Screening crystals of space group P4/mmm that contain sulfur for a given maximum zone-centre phonon frequency without LO shift

Candidates: 12 crystals of space group P4/mmm that contain sulfur. Wanted: a maximum zone-centre phonon frequency without LO shift of 287 cm⁻¹, allowing 8 cm⁻¹. Each is calculated in turn with r2SCAN in VASP.

Table of volumes per atom for the candidates, taken from earlier calculations:

```
candidate	volume per atom (Å³)
CdPbS2	23.511
Ge2SeS	20.935
Pb2TeS	31.102
GaCuS2	15.672
Al2TeS	21.454
CdSnS2	22.214
Ga2TeS	21.744
TiPbSO2	15.336
Ba2SeS	35.380
Pb4Se3S	28.817
MgCdS2	19.141
PbSnS2	25.659
```

For crystals of space group P4/mmm that contain sulfur, a larger volume per atom has mostly gone with a lower maximum zone-centre phonon frequency without LO shift in earlier results. This guides the choice here.

Began with CdPbS2 and got 180 cm⁻¹.

Going to a smaller volume per atom because the value is too low: GaCuS2, volume per atom 15.672 Å³, result 318 cm⁻¹.

A straight line through the last two results puts the target at a volume per atom of about 17.433 Å³. Nearest of those left is MgCdS2, at 19.141 Å³, and it gives 282 cm⁻¹.

This is the crystal sought (target 287 cm⁻¹). Search stopped after three runs.